**Search over biaxial strain in the (100) plane for the strain normal to the plane of ZnAgPt2 (Pmmm)**

At which biaxial strain in the (100) plane does the strain normal to the plane of ZnAgPt2 (Pmmm) reach -1.4 %, within 0.2 %? Calculations with PET-MAD-S 1.6 in UPET answer this. The data set covers -2, -1, +1 and +2 % and no other settings.

Run 1 is at -1 %. The result is 1.1 %. The last value was too high. It is known that a crystal that is stretched in a plane usually gets thinner across it. The next run therefore uses +1 %, and the result is -0.9 %.

Still short of the target. We continue in the same direction to +2 %, which gives -1.7 %. No setting meets the target. +1 % and +2 % are neighbours, and the target of -1.4 % lies between their results. Neither result is within the tolerance. The closest is +2 %, with -1.7 %. A straight line between the two results reaches -1.4 % at about +1.6 %.

All runs from this search are listed below in the order they were made.

| strain (%) | normal strain (%) |
|---|---|
| -1 | 1.1 |
| 1 | -0.9 |
| 2 | -1.7 |